To find a crystal with a maximum atomic spin moment of 4.319 μB (within 0.100 μB) among 10 sheets that contain antimony, I ran PBE calculations in VASP 6.6.1, one candidate after another.

The candidates' mean nearest-neighbour distances, from calculations done earlier, are set out in this table:

| candidate | mean nearest-neighbour distance (Å) |
|---|---|
| MnBiSbSe4 | 2.78 |
| VSbTe4 | 2.77 |
| MnBiSbTe4 | 2.98 |
| MnBiSbS4 | 2.66 |
| Fe2SbPSe6 | 2.35 |
| Mn2SbPS6 | 2.22 |
| Mn2SbPSe6 | 2.44 |
| FeSbSe4 | 2.50 |
| MnSbSe3 | 2.57 |
| V2SbPSe6 | 2.43 |

Past results for sheets that contain antimony show the mean nearest-neighbour distance and maximum atomic spin moment rising together for the most part, with a larger mean nearest-neighbour distance generally meaning a larger maximum atomic spin moment. That shaped the order of the search.

1. For Mn2SbPS6, the first candidate, the maximum atomic spin moment came out as 2.052 μB.
2. Being below the target, this pointed towards a larger mean nearest-neighbour distance, so I took MnBiSbS4 next, with a mean nearest-neighbour distance of 2.66 Å, and got 4.288 μB.

So this is the crystal in question, and the search ended after two runs.